Among 11 crystals of space group P3m1 that contain ruthenium, the one with a density of 15.84 g/cm³, within 0.30 g/cm³, is sought. The density is calculated with PBEsol in Quantum ESPRESSO for one candidate at a time. For all candidates, the mean atomic mass is available in advance, as listed below.

| candidate | mean atomic mass (u) |
|---|---|
| RuPbAsP | 103.54 |
| Al3NiIrRu | 72.15 |
| AlRhRu | 76.99 |
| CoCuRu | 74.52 |
| CrRu2WN4 | 61.75 |
| NiRh2Ru | 91.40 |
| Nb4VRuN6 | 50.64 |
| Ir3Ru7 | 128.42 |
| Al6CoNiRu | 42.29 |
| CuAgIrRu | 116.18 |
| Ni5Ru3Si2Ge2 | 66.51 |

Among crystals of space group P3m1 that contain ruthenium, earlier results show that the density is mostly higher where the mean atomic mass is higher. The candidates are chosen with this in mind.

A first calculation is made for RuPbAsP, yielding 7.47 g/cm³. The last result falls short of the target. A candidate with a higher mean atomic mass is therefore calculated: Ir3Ru7 (128.42 u), which yields 15.77 g/cm³. The target is thereby met within the tolerance, and this crystal is taken as the one looked for.